Among 11 crystals that contain gallium, the one with a band gap of 2.46 eV, within 0.20 eV, is sought. The band gap is calculated with HSE06@PBE in GPAW 26.7.0 for one candidate at a time. These calculations were performed on structures that had already been relaxed at the PBE level. Known values of the mean atomic mass for the candidates are collected in the table below.

| candidate | structure | mean atomic mass (u) |
|---|---|---|
| Al3Ga2InSb6 | C2 | 89 |
| Ga5InAs5P | Cm | 72 |
| LaGaO3 | cubic perovskite | 51 |
| Al2GaInP4 | R3m | 45 |
| SrYGaO4 | I4mm | 44 |
| Al2Ga2AsP3 | Amm2 | 45 |
| Al5GaSb5P | Pm | 70 |
| TaGaSn2O6 | P4/mmm | 58 |
| AlGa3O6 | Cm | 33 |
| Al2GaIn3N6 | P3m1 | 46 |
| AlGaIn2N4 | Fmm2 | 48 |

The choice of candidates is guided by earlier results for crystals that contain gallium, in which a higher mean atomic mass mostly goes with a smaller band gap. The first candidate is Ga5InAs5P, for which a band gap of 0.80 eV is obtained. The last result falls short of the target. A candidate with a lower mean atomic mass is therefore calculated: LaGaO3 (51 u), which yields 4.98 eV. This result is above the target, so a crystal with a higher mean atomic mass is taken next: Al5GaSb5P, whose mean atomic mass is 70 u. It gives 1.04 eV. A linear estimate from the last two results places the target near a mean atomic mass of 63 u. The closest remaining candidate is TaGaSn2O6, at 58 u, which yields 2.59 eV. This is within the tolerance around the target of 2.46 eV, so this crystal is the one sought. The search is ended after four runs.